Which biaxial strain in the (010) plane brings the volume per atom of BaAg2GeSe3S (Cm) to 25.495 Å³, give or take 0.040 Å³? The answer comes from PBEsol calculations in VASP 6.6.1. At present, the runs are limited to -1.5, -0.75, 0, +0.75 and +1.5 %.

The first run, at 0 %, gives 25.071 Å³. So far the result is too low, and stretching a crystal usually gives it more volume. This points to +1.5 % as the next setting. It gives 25.520 Å³. That result is close enough to 25.495 Å³, and the search stops after two runs.